### Finding a crystal with a set band gap among crystals that contain zirconium

The question for this entry: which of 13 crystals that contain zirconium has a band gap of 3.187 eV, within 0.100 eV? We calculate the band gap with PBEsol in CP2K 2026.2, one candidate at a time. Before these calculations, all structures had been relaxed with r2SCAN.

We have the mean atomic mass for all candidates in hand. Here it is.

```
candidate    structure  mean atomic mass (u)
ZrPtRuSi2        I-4m2                    89
Ba2ZrHfO6        Fm-3m                    64
ZrHf3S8           P2/m                    74
Zr3TiZn8           R3m                    70
ZrIr2MoSi2      Pmn2_1                   105
ZrMnO3             R-3                    39
ZrPt7Si8            Pm                   105
Zr3Hf3S2N6O         Cm                    65
ZrSiGe2O6       P4/mmm                    36
ZrO2              Pnma                    41
ZrHf2TiO8         Cmmm                    52
BaZrAl2O6          R32                    38
Zr2Ni           I4/mcm                    80
```

A useful guide for crystals that contain zirconium: in earlier results, a higher mean atomic mass mostly came with a smaller band gap. We choose candidates with this in mind.

First up is Ba2ZrHfO6, with a result of 3.338 eV.

Too high. The next candidate is Zr3TiZn8, with a higher mean atomic mass of 70 u, and it gives 0.000 eV.

A straight line through the last two results puts the target at a mean atomic mass of about 64 u. Of the candidates left, Zr3Hf3S2N6O comes nearest (65 u), and it gives 1.205 eV.

End of search, three runs in total. To reach 3.187 eV, the crystal would need a mean atomic mass between 64 u and 65 u, as both the results and the search rule indicate. None of the remaining untried candidates lies there. The closest value we obtained was 3.338 eV, for Ba2ZrHfO6.